Searching over the biaxial strain in the (110) plane for a wanted volume per atom of CsTlF3 (Fm-3m)

At which biaxial strain in the (110) plane does the volume per atom of CsTlF3 (Fm-3m) reach 22.78 Å³? We allow a tolerance of 0.03 Å³ and find the answer with PBE calculations in VASP. It helps to know from the start that runs are possible only at -1.6, -0.8, 0, +0.8 and +1.6 % and at no setting in between.

The search starts at 0 %, where the result is 23.12 Å³.
The value so far is too high. We know that stretching a crystal usually gives it more volume, so the next setting should lie on the side this points to. We try −0.8 %, which gives 22.95 Å³.
If we draw a straight line through the last two results, it meets the target at roughly −1.60 %. We take the closest available setting, −1.6 %, and get 22.77 Å³.
Because this is within the tolerance, the search is finished after three runs.